### Crystals of three elements and their maximum zone-centre phonon frequencies without LO shift: finding the one we needed

The search ran over 16 crystals of three elements, looking for a maximum zone-centre phonon frequency without LO shift of 460.9 cm⁻¹ within 30.0 cm⁻¹. Candidates were calculated one after another with PET-MAD-S 1.6 in UPET. We already had the mean atomic mass for each candidate, as the table below shows.

\begin{tabular}{lrr}
\hline
candidate & structure & mean atomic mass (u) \\
\hline
Ge2TeSe & P4/mmm & 88.0 \\
HfMoC & P3m1 & 95.5 \\
BaSrGa8 & C2/m & 78.3 \\
LiSbS2 & R-3m & 48.2 \\
NbTlSi2 & P6\_3mc & 88.4 \\
HfTaC2 & P4/mmm & 95.9 \\
HfMoAs4 & Cm & 95.7 \\
Si2As2O & Cmc2\_1 & 44.4 \\
Si4SnC5 & I-4 & 29.1 \\
YSc2N3 & I4/mmm & 36.8 \\
Ru2AsP & Pmn2\_1 & 77.0 \\
VMoS5 & I4mm & 43.9 \\
NbMoAs2 & P2\_1/m & 84.7 \\
Ti5SnN6 & C2/m & 36.8 \\
BaAsH & R3m & 71.1 \\
Pt2Bi3Sb & R-3 & 189.8 \\
\hline
\end{tabular}

For crystals of three elements, earlier results suggested that when the mean atomic mass was higher, the maximum zone-centre phonon frequency without LO shift was mostly lower. That steered the choice. Our first calculation was for BaSrGa8 and gave a maximum zone-centre phonon frequency without LO shift of 218.9 cm⁻¹. With the result below the target, we chose LiSbS2, which had a lower mean atomic mass at 48.2 u, and got 279.8 cm⁻¹. The value was too low. Next came Si4SnC5, a crystal with a lower mean atomic mass (29.1 u), and it gave 809.7 cm⁻¹. Going by a straight line through the two latest results, we wanted a mean atomic mass near 41.7 u. That pointed to VMoS5, with 43.9 u, which gave 465.2 cm⁻¹. So this was the crystal we had been looking for.